**Tuning the lattice parameter c of Ta3CN2 (Amm2) by share of Ta replaced by Nb**

Which share of Ta replaced by Nb gives Ta3CN2 (Amm2) a lattice parameter c of 5.2190 Å, within 0.0005 Å? Runs with PBE in VASP are used to find it. Runs are available only at 0, 16.7, 50, 83.3 and 100 %.

The first setting is 100 %. It gives 5.2291 Å. The starting setting was the most extreme one available. Its value exceeded the target. Settings on the far side do not exist, so the search moved the other way. With 50 %, the value is 5.2229 Å. A linear estimate from the last two runs puts the target near 19 %. The closest setting is 16.7 %, which gives 5.2205 Å. The value moved toward the target but fell short. So the next run goes further, to 0 %. It gives 5.2192 Å. The target of 5.2190 Å is reached within the tolerance. The search ends here after four runs.